For Li2Se (antifluorite), we look for the biaxial strain in the (111) plane at which the lattice thermal conductivity at 300 K comes to 10.0 W/(m K) within 0.2 W/(m K). All runs use PBEsol and are done in GPAW 26.7.0. Runs can be done at -2, -1, 0, +1 and +2 %, but not at any setting in between or beyond.

The search begins at 0 %, with a result of 11.3 W/(m K). The value is above the target, but one run alone cannot tell us which way to move. A second run at +1 % gives 9.9 W/(m K). That is close enough to the target of 10.0 W/(m K), so the search ends after two runs. Between the runs, an interpolated estimate for exactly 10.0 W/(m K) is about +0.93 %.